For HfO2 (rutile), the pressure that gives a density of 9.636 g/cm³ within 0.020 g/cm³ is determined with WC, using Quantum ESPRESSO 7.5. Runs are restricted to 0, 3, 6 and 12 GPa.

The search is started at 0 GPa, where 9.387 g/cm³ is obtained. Because pressure raises the density, and the value so far is too low, the search was moved to 3 GPa. A value of 9.512 g/cm³ was found. From a straight line through the two most recent results, the target is expected near 6.0 GPa. At 6 GPa, the closest available setting, 9.631 g/cm³ is obtained. This lies within the tolerance of the target, and the search is stopped here.